We search for the pressure that brings the width of the top valence band of AgI (wurtzite) to 1.78 eV, allowing 0.02 eV, using PBE in the unnamed code. The available runs cover -2, -1, 0, 0.3, 0.7, 1.5, 3, 5, 7.5 and 10 GPa and no other settings.

At 0 GPa, the first result is 1.22 eV. The first value is too low, and one point gives no direction. The run at 0.7 GPa returns 1.28 eV. Drawing a straight line through the last two points gives about 6.53 GPa. The nearest setting we can use, 7.5 GPa, yields 1.75 eV. Since the last step fell short, we go on to 10 GPa, which returns 1.79 eV. That meets the target of 1.78 eV within the tolerance. The search ends after four runs. Exactly 1.78 eV would occur at about 9.375 GPa, interpolated between the runs.